The target is a band gap of 4.24 eV, with a tolerance of 0.10 eV, among 11 crystals that contain silicon. Each candidate is calculated in turn with PW91 in PySCF. For the crystal structures, a prior relaxation with PBEsol was used.

The mean atomic mass is already known for every candidate and is listed below.

```
candidate  structure  mean atomic mass (u)
SiSnC2          P3m1                  42.7
Si3N4         P6_3/m                  20.0
SiGe           I-4m2                  50.4
NbIrSi          Pnma                 104.4
SiGe            P3m1                  50.4
ZnCdSi2O6         R3                  33.0
SiGe            R-3m                  50.4
SnSiO4          Cmmm                  35.1
TiSi3O8         Cmmm                  21.7
EuIn2Si2        P4mm                  87.6
Si3Sn5          P3m1                  84.7
```

Within crystals that contain silicon, earlier results point to a smaller band gap for those with a higher mean atomic mass, in most cases. This serves as a guide in the search.

The first candidate is SnSiO4, and its band gap comes out as 2.00 eV. Too low. The search turns to Si3N4, whose mean atomic mass of 20.0 u is lower, and finds 4.25 eV. With this result, the search has found its crystal.